We determine the pressure at which Ge (diamond) has a mean nearest-neighbour distance of 2.411 Å. The tolerance is 0.002 Å. Calculations use Tersoff as implemented in LAMMPS 22 Jul 2025. Calculations are available only at 0, 1, 2 and 4 GPa.

The initial setting is 1 GPa. It yields 2.439 Å.

The result to date is too high. The next step follows from the fact that pressure usually brings the atoms closer together. Setting 4 GPa gives 2.411 Å.

With this result inside the tolerance, the search stops.